Among 11 crystals of space group I-4m2, a crystal with a minimum direct gap of 2.2 eV, within 0.1 eV, is sought. Candidates are calculated one after the other with PBE0@PBE in GPAW 26.7.0. All calculations were performed on structures previously relaxed with PBEsol. The table below lists the known mean atomic mass of each candidate.

```
candidate,mean atomic mass (u)
AlGa2As2P,57.87
AlIn2Sb3,103.65
Si2SnC3,35.15
In2BP3,55.56
AlGa2N3,34.74
MgZn2S3,41.87
Si2PbC3,49.90
ZrHfS4,66.33
Ga3AsP2,57.67
Si2GeC3,27.47
GaIn2AsP2,72.71
```

For crystals of space group I-4m2, it is known from earlier results that a higher mean atomic mass mostly goes with a smaller minimum direct gap. Candidates are chosen with this in mind.

A first calculation was made for Si2SnC3, giving 3.3 eV.

Since the result was too high, AlGa2As2P was chosen next for its higher mean atomic mass of 57.87 u. A value of 2.8 eV was obtained.

That is too high, so the next candidate should have a higher mean atomic mass: ZrHfS4, with a mean atomic mass of 66.33 u. It gives 2.3 eV.

With this result, the crystal sought is identified, and the search is stopped.